### How I picked one of the crystals that contain boron for its volume per atom

I searched 14 crystals that contain boron for a volume per atom of 12.96 Å³, with a tolerance of 0.60 Å³, calculating one candidate at a time with PBE in VASP 6.6.1. These are the candidates and their mean atomic mass, which I already had.

| candidate | structure | mean atomic mass (u) |
|---|---|---|
| Nd2Cr17B3 | R-3m | 55 |
| AlBSb2 | P3m1 | 70 |
| Al3B5P4N4 | Cm | 20 |
| Y3Co13B2 | P6/mmm | 59 |
| AlB2N3 | Imm2 | 15 |
| B4SbN3 | Cm | 26 |
| Fe9Rh3B4 | Pm | 53 |
| Cr3Ni20B6 | Fm-3m | 48 |
| CsBSe3 | P2_1/c | 76 |
| ScVBC | Pmmn | 30 |
| LaFe6Co6B6 | R-3m | 47 |
| Tb2VB4 | Ibam | 59 |
| B4SbN3 | P-43m | 26 |
| ScNb2Co5B2 | Cmmm | 55 |

I chose the next candidate using a trend from earlier results: for crystals that contain boron, a higher mean atomic mass mostly means a larger volume per atom.

First I calculated Tb2VB4 and got 15.67 Å³.

This is too high, so a crystal with a lower mean atomic mass is next: Fe9Rh3B4, with 53 u. It gives 10.45 Å³.

The value is too low, so Nd2Cr17B3 is tried next for its higher mean atomic mass of 55 u. It gives 13.16 Å³.

That matches 12.96 Å³, so this is the crystal I was after, found in three runs.